The task was to find the biaxial strain in the (0001) plane at which the density of Cd2TeS (P3m1) reached 5.238 g/cm³, within 0.009 g/cm³. This was determined with r2SCAN calculations in the unnamed code. The available runs covered 0, +1, +2 and +3 %, and nothing in between or beyond.

A first calculation at 0 % returned 5.303 g/cm³.

Because stretching a crystal usually lowers its density, and because the value so far was too high, the search continued with +2 %. This run gave 5.183 g/cm³.

A straight line through the last two runs reached the target at about +1.1 %. The nearest available setting was +1 %, which gave 5.242 g/cm³.

This satisfied the target value, 5.238 g/cm³, within the tolerance. The search was stopped after three runs.